**Locating a target mean nearest-neighbour distance for GeSnSeS3 (P3m1) by scanning the biaxial strain in the (0001) plane**

This work finds, by r2SCAN+D3(BJ) calculations with VASP, the biaxial strain in the (0001) plane for which the mean nearest-neighbour distance of GeSnSeS3 (P3m1) equals 2.5210 Å to within 0.0020 Å. We considered exclusively the values -4.5, -3, -1.5 and 0 %.

Starting from -3 %, the result is 2.4894 Å. The value so far is too low. Since stretching a crystal usually moves its atoms apart, the next run uses -1.5 % and gives 2.5048 Å.

The linear estimate from the last two runs is about +0.1 %. At 0 %, nearest to it, the result is 2.5208 Å. The result agrees with the target of 2.5210 Å within the tolerance, and the search is complete.